For Sc3Al3Ga5BN12 (P31m), the share of Ga replaced by In is sought at which its volume per atom comes to 12.54 Å³, within 0.08 Å³, by means of PBEsol calculations performed with the unnamed plane-wave code. Calculations are available only at 0, 40, 60, 80 and 100 %, so the answer can be given only in terms of these settings.

Starting at 40 %, the first run returns 11.84 Å³. This value is below the target, and to find out which way to proceed a second run is made at 60 %, which gives 12.19 Å³. A linear estimate from the two latest runs gives about 80 % for the target, and the nearest available setting, 80 %, produces 12.49 Å³. The result is thus within the tolerance, which concludes the search after three runs.